Which of 13 crystals of space group P3m1 has a minimum optical phonon frequency of 88.4 cm⁻¹ within 5.0 cm⁻¹? Candidates are calculated one after the other with PBEsol in the unnamed code.

Values of bulk modulus for each candidate, from earlier calculations, are listed below.

| candidate | bulk modulus (GPa) |
|---|---|
| WMoSiGe | 215 |
| Zn8Se3S5 | 73 |
| Nb2WCN2 | 353 |
| Mg4Hg2Te3Se3 | 42 |
| In2SbAs | 48 |
| Al2CuPt | 137 |
| Ge3C | 94 |
| AgPdSnSb | 89 |
| AlGaInN3 | 169 |
| SiSnC2 | 170 |
| Ta2NbCN2 | 333 |
| AgAuPd2Sn | 127 |
| CuAgIrRu | 220 |

Earlier results for crystals of space group P3m1 show that those with a higher bulk modulus mostly have a higher minimum optical phonon frequency. This guides the choice of candidates. Starting with Mg4Hg2Te3Se3, the result is 16.8 cm⁻¹. Since the value is below the target, SiSnC2 is chosen next for its higher bulk modulus of 170 GPa. It yields 165.9 cm⁻¹. Fitting a straight line to the last two points, the target corresponds to a bulk modulus near 103 GPa. Ge3C, at 94 GPa, is the nearest candidate left and yields 64.2 cm⁻¹. A straight line through the last two results puts the target at a bulk modulus of about 112 GPa. Of the remaining candidates, AgAuPd2Sn comes nearest (127 GPa), and it gives 76.3 cm⁻¹. The linear estimate is a bulk modulus of about 160 GPa. Among the candidates not yet calculated, AlGaInN3 is closest with 169 GPa. It gives 87.5 cm⁻¹. The crystal therefore matches the target, and no further candidates are needed.